# Reaching a set mean nearest-neighbour distance in NaCoO2 (R-3m) by adjusting the thickness of a film with (11-20) faces

For NaCoO2 (R-3m), the thickness of a film with (11-20) faces is varied until the mean nearest-neighbour distance reaches 1.9954 Å within 0.0010 Å. Each run is a PET-OMat-S+D3(BJ) calculation in UPET 0.3.1. The data set covers 4.3, 5.8, 7.2 and 8.7 Å and no intermediate settings.

Starting at 7.2 Å gives a value of 1.9925 Å. At this point the value is too low. To find out which way to go, a run at 4.3 Å is added, and it gives 1.9571 Å. Moving in this direction took the value further from the target, so the next run switches sides to 8.7 Å. It gives 1.9953 Å. The run at 8.7 Å meets the target with 1.9953 Å. In total, three runs were needed.